The question here is at which biaxial strain in the (0001) plane the mean nearest-neighbour distance of AlNi (R-3m) reaches 2.492 Å, within 0.001 Å. Calculations with PBEsol in VASP are used to answer it. Calculations can be run only at the following settings: 0, +1.5, +3 and +4.5 %.

The search begins at +1.5 %. The result is 2.485 Å. With the result too low, the choice of the next setting follows from the fact that stretching a crystal usually moves its atoms apart. Running +3 % gives 2.489 Å. A straight line through the last two runs reaches the target at about +4.1 %. The nearest available setting is +4.5 %, which gives 2.492 Å. That result is close enough to 2.492 Å, and the search stops.